The question now is which of 12 crystals that contain oxygen has a mean nearest-neighbour distance of 2.0729 Å, to within 0.0300 Å. I calculate the mean nearest-neighbour distance with PBE in VASP, one candidate at a time. Each candidate comes with a known mean atomic mass, given in this table.

| candidate | structure | mean atomic mass (u) |
|---|---|---|
| Ba3Nb2CdO9 | P-3m1 | 57 |
| Y2C2N4O | C2/c | 30 |
| Sr3HfMoO7 | I4mm | 54 |
| Co2CuO4 | spinel | 35 |
| NaLaHf2O6 | Cmmm | 61 |
| LaTa2AlO8 | P2 | 55 |
| TlBiSeO | P4/mmm | 127 |
| RbAg3O2 | P-3m1 | 74 |
| CaLi2MgP2O8 | P-3 | 19 |
| SrCaHfBiO6 | F-43m | 61 |
| HfSi2SnO8 | P-1 | 40 |
| Gd2Sn2O7 | Fd-3m | 60 |

Within crystals that contain oxygen, earlier results point to a trend: the mean atomic mass and the mean nearest-neighbour distance mostly increase together. I choose the next candidate with this in mind.

To begin, I calculate RbAg3O2 and obtain a mean nearest-neighbour distance of 2.3434 Å. The result is too high. The next candidate should have a lower mean atomic mass, so I take Sr3HfMoO7, with 54 u, and obtain 2.1725 Å. A straight line through the last two results puts the target at a mean atomic mass of about 42 u. Of the crystals left, HfSi2SnO8 comes nearest, at 40 u, and it gives 1.8355 Å. Let me sum up where the search stands after three runs. Judging by the results and the rule I followed, the mean atomic mass I need lies between 40 u and 54 u. No candidate left untried has a mean atomic mass in that window. The best I found was 2.1725 Å, for Sr3HfMoO7.